Calculations with PBE+D3 in CP2K are performed on one candidate at a time to find which of 9 crystals that contain silicon has an effective hole mass of 0.55 mₑ, within 0.07 mₑ.

The minimum direct gap of each candidate, known from earlier calculations, is listed in the following table.

| candidate | structure | minimum direct gap (eV) |
|---|---|---|
| SiGeO4 | Cmmm | 2.53 |
| SiO2 | Fddd | 6.84 |
| Si3CO8 | C2 | 6.26 |
| Si2GeSnO8 | P3 | 3.31 |
| Mg4SiSnO8 | F-43m | 3.13 |
| SiSe2 | C2 | 1.45 |
| SiSnSe4 | P2 | 0.92 |
| Li2HgSiTe4 | I-42m | 0.83 |
| SiS2 | C2 | 2.24 |

Earlier results for crystals that contain silicon show that those with a larger minimum direct gap mostly have a larger effective hole mass. This trend was used to guide the choice of candidates.

The first crystal examined is Mg4SiSnO8, and its effective hole mass is 3.13 mₑ.

This result is too high, so a crystal with a smaller minimum direct gap is taken next: Li2HgSiTe4, with a minimum direct gap of 0.83 eV. It gives 0.29 mₑ.

A linear estimate from the two most recent results suggests a minimum direct gap of roughly 1.04 eV. The closest candidate left is SiSnSe4, at 0.92 eV, which yields 0.96 mₑ.

After three runs, the search was concluded without a match. A minimum direct gap between 0.83 eV and 0.92 eV is indicated for the sought crystal by the guiding rule and the data collected, but no untried candidate lies within that range. The nearest result was that of Li2HgSiTe4, 0.29 mₑ.